A search over pressure for a chosen density of Y2Hf2O7 (Fd-3m)

The aim was to find the pressure at which the density of Y2Hf2O7 (Fd-3m) reached 7.7 g/cm³, within 0.1 g/cm³. This was done with SevenNet-0 calculations in SevenNet 0.13.0. Only the settings 0, 4, 8 and 16 GPa were available for the runs.

The search began at 0 GPa, which gave 7.4 g/cm³. The result up to this point had been too low. As pressure raises the density, 4 GPa lay on the side that should correct this, and it gave 7.5 g/cm³.

The change had been in the right direction but too small, so 16 GPa was tried next and gave 8.0 g/cm³. A straight line through the last two runs reached the target at about 8.8 GPa. The nearest available setting was 8 GPa, which gave 7.7 g/cm³. The result lay within the tolerance of the target, so the search for 7.7 g/cm³ was complete after four runs.